Target band gap of HgSe (zinc blende) and the thickness of a film with (110) faces that yields it

Calculations with r2SCAN+D3(BJ) in VASP 6.6.1 determine at which thickness of a film with (110) faces the band gap of HgSe (zinc blende) comes to 0.44 eV within 0.02 eV. All calculations use structures that we first relax with PBEsol. The available settings are limited to 6.6, 8.8, 10.9 and 13.1 Å.

The first run, at 6.6 Å, gives 0.93 eV. Because the first run already sits at the end of the available range and its result is too high, the search continues on the one remaining side with 8.8 Å, which yields 0.79 eV. Since the previous step falls short, we proceed in the same direction to 13.1 Å, which yields 0.45 eV. The result meets the target of 0.44 eV within the tolerance, so the search stops after three runs.